The question here is at which thickness of a film with (001) faces the electron affinity of Na4SnS4 (P-42_1c) reaches 3.237 eV, within 0.020 eV. Calculations with PBE in SIESTA 5.4.2 are used to answer it. Only the settings 3.5, 7, 10.5 and 14 Å were available for the runs.

With 7 Å as the first setting, the result is 3.593 eV. This is too high, and a single run does not show which way to go, so a second run is made at 10.5 Å. It gives 3.606 eV.

With the last step in the wrong direction, 3.5 Å on the other side comes next, giving 3.251 eV. The tolerance is satisfied at this point, which concludes the search.

All of the runs described so far are summarised below, in the sequence in which they were performed.

| thickness (Å) | electron affinity (eV) |
|---|---|
| 7 | 3.593 |
| 10.5 | 3.606 |
| 3.5 | 3.251 |